The runs below search for the biaxial strain in the (10-10) plane that gives Zr (hcp) a Fermi velocity of 3.25 ×10⁵ m/s, allowing 0.01 ×10⁵ m/s either way. They were done with PBE in CP2K 2026.2. The settings covered by the runs are 0, +1, +2 and +3 %. No other settings can be checked with this data.

The search starts at 0 %, where the result is 3.29 ×10⁵ m/s. The search started at one end of the available settings. That first value is too high, so the remaining candidates all lie on one side, and +2 % comes next. Its result is 3.19 ×10⁵ m/s. A straight line through the last two runs reaches the target at about +0.8 %. The nearest available setting is +1 %, which gives 3.26 ×10⁵ m/s. This is within the tolerance, and the search ends after three runs.